# Pressure needed for the target volume per atom of HgSnPb2 (Cm)

This report tracks a search for the pressure that brings the volume per atom of HgSnPb2 (Cm) to 25.8 Å³ within 0.1 Å³, using PBEsol in SIESTA 5.4.2. At present, runs can be done only at 0, 1.5, 3, 4.5 and 6 GPa.

The first run, at 0 GPa, gives 27.5 Å³. The value so far is too high. Since pressure lowers the volume per atom, the next run used 3 GPa, which gave 26.0 Å³.

The change went the right way but not far enough. Moving on to 6 GPa gives 24.9 Å³. The target lies between the results at 3 GPa and 6 GPa, so the next run is at 4.5 GPa, between them. It gives 25.4 Å³. The target of 25.8 Å³ lies between the results for 3 GPa and 4.5 GPa, which are neighbouring settings, but neither result is within tolerance. The closest is 3 GPa, with 26.0 Å³. A straight line between the two results reaches the target at about 3.5 GPa.